The task is to find which of 10 films that contain antimony has a maximum atomic spin moment of 3.7 μB, within 0.1 μB. For this, the maximum atomic spin moment of one candidate after another is calculated with PBE, using VASP. Before the search is started, the known values of density of states near the Fermi level for the candidates are listed, taken from earlier calculations.

```
candidate          crystal structure                     film  DOS within 0.2 eV of the Fermi level (states/eV per atom)
Fe3Sn2Sb4(010)                     –  10 Å, Sn at the surface                                                        0.9
Fe3Co2Sb10(001)                    –   8 Å, Co at the surface                                                        1.0
Mn3Cu2Pt5Sb5(110)                  –  11 Å, Cu at the surface                                                        0.4
CaFe2SbP(101)                      –   7 Å, Sb at the surface                                                        0.8
FeSb2(001)                      Pnnm                    5.0 Å                                                        0.7
PrSbTe(100)                   P4/nmm                    4.4 Å                                                        1.8
MnSb4(110)                      C2/m                    3.9 Å                                                        0.6
Cr3Sb2P(10-10)                     –   10 Å, P at the surface                                                        0.6
TiMnSb2(11-20)                 P-3m1                    4.0 Å                                                        0.5
Mn3SbP2(001)                       –   9 Å, Sb at the surface                                                        0.7
```

In earlier results for films that contain antimony, crystals with a higher density of states near the Fermi level mostly showed a smaller maximum atomic spin moment. Candidates are therefore picked with this trend in mind. To begin with, the maximum atomic spin moment of Fe3Sn2Sb4(010) is calculated. It is 1.9 μB. The result lies below the target. For this reason Mn3Cu2Pt5Sb5(110) is taken next, as its density of states near the Fermi level is lower (0.4 states/eV per atom). A value of 3.9 μB is obtained. From the last two results, a straight line suggests a density of states near the Fermi level of about 0.4 states/eV per atom. The candidate closest to this is TiMnSb2(11-20), with 0.5 states/eV per atom, and a value of 3.8 μB is found. The crystal that was sought has thus been found.